At which biaxial strain in its plane does the band gap of In6TeSe3S2 (single layer) reach 1.51 eV, within 0.03 eV? We answer this with LDA calculations in PySCF. We take the crystal structures from relaxations carried out beforehand with PBE. We can run the calculation only at -1.2, 0, +1.2 and +2.4 %.

We start the search at 0 %, which gives 1.31 eV. The value falls short of the target, and one point alone gives no direction. We therefore run at -1.2 % and find 1.52 eV. The value falls within the tolerance, which concludes the search. To reach exactly 1.51 eV, interpolation between the runs suggests about -1.14 %.